Biaxial strain in the (001) plane as a control parameter for the mean nearest-neighbour distance of CoNiSiGe (Pmn2_1)

The mean nearest-neighbour distance of CoNiSiGe (Pmn2_1) was calculated with UPET 0.3.1 at the PET-OMat-S level for several values of the biaxial strain in the (001) plane, until a value of 2.2868 Å was reached within 0.0010 Å. The search is limited to the values -3.6, -2.4, -1.2 and 0 %, at which calculations can be performed.

The search was started at 0 %, where 2.3112 Å was found. The value obtained so far was too high. Since stretching a crystal usually moves its atoms apart, the search moved to -2.4 %, which gave 2.2933 Å.

From a straight line through the two most recent points, the target is expected at about -3.3 %. The run at -3.6 %, the nearest available setting, yielded 2.2861 Å. The deviation from the target of 2.2868 Å is smaller than the tolerance, and the search was stopped at this point.